**Pressure and the volume per atom of KAsO3 (Fd-3m)**

For KAsO3 (Fd-3m), the pressure is sought at which the volume per atom equals 12.56 Å³, with a tolerance of 0.08 Å³. The values are obtained from calculations with PBE in Quantum ESPRESSO. Calculations can be performed only at the following settings: 0, 4, 8, 12 and 16 GPa.

The search begins at 0 GPa, where the result is 12.81 Å³.

The result so far is too high. The relation that pressure lowers the volume per atom determines the side on which the search continues, and the calculation at 4 GPa yields 12.42 Å³.

Between the neighbouring settings 0 GPa and 4 GPa the computed value passes through the target of 12.56 Å³, but neither calculation comes within the tolerance. The best available result is that of 4 GPa, at 12.42 Å³, while a linear estimate between the two places the target near 2.6 GPa.